**Crystals that contain arsenic: picking one by its mean nearest-neighbour distance**

We have 14 crystals that contain arsenic and want one whose mean nearest-neighbour distance is 2.417 Å, give or take 0.020 Å. We calculate the mean nearest-neighbour distance for one candidate after another with PBEsol in the unnamed plane-wave code.

For each candidate, the mean atomic mass is already known. Here it is:

```
candidate	mean atomic mass (u)
Zn3Sn2As2O2 (I4/mmm)	68.38
Zn2Sn2As3P (C2)	77.99
CaAsCN (R3m)	35.25
ZrHfAsC (P4/mmm)	89.16
Mg3Ni3As4 (P-43m)	54.87
Ta2As3P (Cm)	102.94
ScGaAs2 (P3m1)	66.13
Ga4Bi2AsP (Cm)	100.34
Li5MoAsPN (Pmmm)	27.84
AlInAs2 (I-42d)	72.91
SrSiAs (R3)	63.54
AlGa10InAs2P10 (P1)	54.11
Al5GaAs3N3 (P3m1)	39.28
CaAgAs (P-62m)	74.29
```

For crystals that contain arsenic, earlier results tell us something useful: when the mean atomic mass is higher, the mean nearest-neighbour distance is mostly larger too. So we let the mean atomic mass steer the search.

1. We start with Ta2As3P, and its mean nearest-neighbour distance comes out at 2.565 Å.
2. Too high. We move to a lower mean atomic mass and take ZrHfAsC, whose mean atomic mass is 89.16 u. It gives 2.525 Å.
3. A straight line through the last two results aims at a mean atomic mass near 51.95 u. So we run AlGa10InAs2P10, whose mean atomic mass of 54.11 u is the closest left, and get 2.317 Å.
4. A straight line through the last two results puts the target at a mean atomic mass of about 70.96 u. Of the crystals left, AlInAs2 comes nearest, at 72.91 u, and gives 2.502 Å.
5. We take a linear estimate through the last two results: a mean atomic mass of about 64.27 u. The best match left is SrSiAs, at 63.54 u, which gives 2.676 Å.
6. The rule of thumb fails for SrSiAs, whose result moves away from the target. We note that mean atomic mass isn't all that counts and keep going. Since we're above the target, we try Mg3Ni3As4, with its lower mean atomic mass of 54.87 u. It gives 2.429 Å.

That matches what we want, so this crystal is our answer.